# Which biaxial strain in the (0001) plane gives NbSbS4 (P-6m2) the mean nearest-neighbour distance we want?

The goal is to find the biaxial strain in the (0001) plane that brings the mean nearest-neighbour distance of NbSbS4 (P-6m2) to 2.550 Å, with a tolerance of 0.002 Å. Each run is an LDA calculation in GPAW. The available runs cover -1, 0, +1 and +2 %, and no other settings.

Starting at 0 %, we obtain 2.536 Å. The current value is too low. We know that stretching a crystal usually moves its atoms apart. That points to +2 % as the next setting, and it gives 2.553 Å. We know the target lies between the results at 0 % and +2 %. So we calculate at +1 %, between these two, and obtain 2.545 Å. Between +1 % and +2 % there is no other setting to try, and the target of 2.550 Å falls between their results. Neither result is within the tolerance. We report +2 % as the closest, with 2.553 Å, and note that a straight line between the two results crosses 2.550 Å at about +1.6 %.

For reference, the following table collects every run from this section in the order they were done.

| strain (%) | mean nearest-neighbour distance (Å) |
|---|---|
| 0 | 2.536 |
| 2 | 2.553 |
| 1 | 2.545 |